We want the biaxial strain in the (110) plane at which the density of ZnGeP2 (I-42d) reaches 4.162 g/cm³, within 0.005 g/cm³. HSE06 calculations in VASP answer this. We can run the calculation only at -1.5, -1, -0.5 and 0 %.

We begin with 0 %. This gives 4.133 g/cm³. Here stretching a crystal usually lowers its density. Our result is too low, so -0.5 % is the sensible next step. It yields 4.164 g/cm³.

This lies within the tolerance of the target, so the search ends. Between the runs, exactly 4.162 g/cm³ lies at about -0.468 %.